# Which biaxial strain in the (0001) plane brings the strain normal to the plane of VSn3SeS7 (P3m1) to a set value

For VSn3SeS7 (P3m1), the strain normal to the plane is to be brought to 1.622 %, within 0.200 %, by choosing the biaxial strain in the (0001) plane. Calculations with rev-vdW-DF2 in VASP at different settings settle the question. Here the available settings are -2, -1, +1 and +2 %, and results exist for no others.

We begin at +1 % and obtain -1.005 %. As the value we have is too low, we use the fact that a crystal that is stretched in a plane usually gets thinner across it to decide where to go next. This points to -1 %, for which the calculation gives 0.969 %. The linear estimate from the last two runs is about -1.7 %, so the next run is at the nearest available setting, -2 %. It gives 1.751 %. The result agrees with 1.622 % to within the tolerance, and no further runs are needed.

Taken together, the runs described so far are these, listed in the order in which they were performed:

| strain (%) | normal strain (%) |
|---|---|
| 1 | -1.005 |
| -1 | 0.969 |
| -2 | 1.751 |